The aim is to find the pressure at which Si7Ge (Cm) has a lattice parameter c of 6.671 Å, to within 0.002 Å. Each run uses PET-MAD-S 1.6 in UPET. Results can be obtained at 0, 0.5, 1, 1.5 and 2 GPa, but not at intermediate settings.

Run one is made at 0 GPa and gives 6.697 Å. The value so far is too high. Since pressure usually shortens the lattice parameters, the next setting is 1 GPa. It gives 6.672 Å. With the target at 6.671 Å, the result falls within the tolerance. The search therefore stops.